**Tuning the lattice parameter b of BaZrAl2O6 (P2_1/m) by varying the pressure**

Search over pressure for BaZrAl2O6 (P2_1/m), target lattice parameter b 9.6857 Å within 0.0200 Å, using rev-vdW-DF2 in CP2K. Settings other than 0, 1.5, 3 and 6 GPa cannot be run.

The first setting, 0 GPa, gives 9.7813 Å. Pressure usually shortens the lattice parameters. With the value too high, this points to 1.5 GPa, which gives 9.6882 Å. This is within tolerance, and the search ends after two runs.